Goal: find, among 11 crystals that contain chromium, a crystal whose maximum atomic spin moment is within 0.08 μB of 1.00 μB. The maximum atomic spin moment of each candidate is calculated separately with AM05 in VASP 6.6.1. For each candidate, the density of states near the Fermi level is known from earlier calculations:

```json
[
  {"candidate": "CrN", "structure": "rock salt", "DOS within 0.2 eV of the Fermi level (states/eV per atom)": 0.986},
  {"candidate": "TiCr3N4", "structure": "Pm-3m", "DOS within 0.2 eV of the Fermi level (states/eV per atom)": 0.818},
  {"candidate": "TaCrN2", "structure": "P4/mmm", "DOS within 0.2 eV of the Fermi level (states/eV per atom)": 0.432},
  {"candidate": "CrSi", "structure": "P6_3/mmc", "DOS within 0.2 eV of the Fermi level (states/eV per atom)": 0.879},
  {"candidate": "CrB2", "structure": "P6/mmm", "DOS within 0.2 eV of the Fermi level (states/eV per atom)": 0.785},
  {"candidate": "CrSi", "structure": "CsCl type", "DOS within 0.2 eV of the Fermi level (states/eV per atom)": 1.188},
  {"candidate": "CrSi", "structure": "P2_13", "DOS within 0.2 eV of the Fermi level (states/eV per atom)": 1.041},
  {"candidate": "CrInCN", "structure": "P4/mmm", "DOS within 0.2 eV of the Fermi level (states/eV per atom)": 0.576},
  {"candidate": "CrWN2", "structure": "Imm2", "DOS within 0.2 eV of the Fermi level (states/eV per atom)": 0.620},
  {"candidate": "TiCrCN", "structure": "R3m", "DOS within 0.2 eV of the Fermi level (states/eV per atom)": 0.772},
  {"candidate": "ZrCrN2", "structure": "P-6m2", "DOS within 0.2 eV of the Fermi level (states/eV per atom)": 0.570}
]
```

The search draws on a trend seen earlier for crystals that contain chromium: a higher density of states near the Fermi level mostly comes with a smaller maximum atomic spin moment.

We start with CrB2: 0.23 μB. Below target, so the search moves to CrInCN, with a lower density of states near the Fermi level (0.576 states/eV per atom), and obtains 2.73 μB. Linear estimate from the last two results: a density of states near the Fermi level of about 0.721 states/eV per atom. Nearest remaining candidate: TiCrCN (0.772 states/eV per atom). Result: 1.02 μB. This is the crystal the search was looking for.